**Finding the pressure that gives ZrTiO4 (P-4m2) the wanted density**

At what pressure does the density of ZrTiO4 (P-4m2) come to 5.467 g/cm³, within 0.010 g/cm³? This is settled by calculations with UPET using PET-OMAD-S. In practice this question can only be addressed at 0, 2, 4 and 8 GPa, since these are the only settings at which runs are possible.

At 0 GPa, the initial calculation yields 5.412 g/cm³.

The result so far was too low, and since pressure raises the density, the next run used 2 GPa, which gave 5.473 g/cm³. As this result falls within the tolerance around the target of 5.467 g/cm³, the search stopped at this point.